The question addressed here is which biaxial strain in the (0001) plane gives InS (P-6m2) a mean nearest-neighbour distance of 2.536 Å, to within 0.002 Å. Runs are carried out with PET-MAD-S 1.6+D3(BJ) in UPET 0.3.1. It should be borne in mind that the workflow permits runs at -1.5, 0, +1.5 and +3 % alone.

A first calculation at -1.5 % returns 2.508 Å. The value so far is too low. Since stretching a crystal usually moves its atoms apart, the next setting lies on the side this indicates, and +1.5 % gives 2.536 Å. This falls within tolerance, so the search is complete after two runs.